For Ti4C3N (R-3m), we search for the biaxial strain in the (0001) plane that brings the mean nearest-neighbour distance to 2.148 Å within 0.001 Å. Each run is a CHGNet 0.3.0 calculation in the chgnet package. The choice is limited to -3, -2, -1 and 0 %. Runs at other settings are not possible.

At −2 %, the first calculation gives 2.135 Å. The result so far is too low, and stretching a crystal usually moves its atoms apart. On that basis the search continues with −1 %, which returns 2.143 Å. A straight line through the last two runs reaches the target at about −0.4 %. The nearest available setting is 0 %, which gives 2.148 Å. Since this is within the tolerance, we stop here.